On the biaxial strain in the (100) plane required for a target volume per atom in SnSiO4 (P2_1)

At which biaxial strain in the (100) plane the volume per atom of SnSiO4 (P2_1) reaches 18.39 Å³, within 0.03 Å³, is determined below by a series of PBE calculations in VASP. The available runs are restricted to the settings -1.6, -0.8, 0, +0.8 and +1.6 %.

The search starts at 0 %, where the result is 18.23 Å³. It is known that stretching a crystal usually gives it more volume. With the present value too low, the appropriate next setting is +0.8 %, and it gives 18.40 Å³. The value is within the tolerance of the target, so the search stops here, after two runs in total. An interpolation between the runs gives about +0.753 % for exactly 18.39 Å³.